# Searching crystals of space group P3m1 for a wanted minimum optical phonon frequency

The search covers 11 crystals of space group P3m1. Target: a minimum optical phonon frequency of 74 cm⁻¹, within 2 cm⁻¹. Each run is one PBE calculation in GPAW for one candidate. Each candidate's mean nearest-neighbour distance has been calculated before. The values are listed below.

| candidate | mean nearest-neighbour distance (Å) |
|---|---|
| Na3Li3As2 | 2.771 |
| GaInAs2 | 2.559 |
| Si5GeC6 | 1.905 |
| MgZn2CdS4 | 2.397 |
| GaInSb2 | 2.757 |
| GaInBi2 | 2.836 |
| MgPbTeSe | 2.744 |
| Li3LaBiP | 2.738 |
| LiCrAsBr | 2.619 |
| ZrCdSeC | 2.229 |
| Ga2BAs3 | 2.291 |

We use a trend from earlier results. In crystals of space group P3m1, the minimum optical phonon frequency is mostly lower when the mean nearest-neighbour distance is larger. We start with GaInBi2. The result is 21 cm⁻¹. The result is below the target. Next: a crystal with a smaller mean nearest-neighbour distance, namely Ga2BAs3 (2.291 Å). Result: 56 cm⁻¹. A straight line through the last two results puts the target at a mean nearest-neighbour distance of about 2.011 Å. Of the remaining candidates, Si5GeC6 comes nearest (1.905 Å). It gives 116 cm⁻¹. A straight line through the last two results reaches the target at a mean nearest-neighbour distance near 2.175 Å. The closest candidate still left is ZrCdSeC (2.229 Å), which gives 73 cm⁻¹. So the search ends with this crystal, close enough to 74 cm⁻¹.